Question: at which strain along [0001] under uniaxial stress does the density of BP (wurtzite) come to 3.077 g/cm³, within 0.005 g/cm³? I answer it with PBEsol calculations in Quantum ESPRESSO. I can only run the calculation at -3.6, -2.4, -1.2 and 0 %.

First run, at −1.2 %: 3.042 g/cm³. Current result: too low. Because stretching a crystal usually lowers its density, the next setting is −2.4 %. It gives 3.075 g/cm³. This is close enough to 3.077 g/cm³. The search ends after two runs.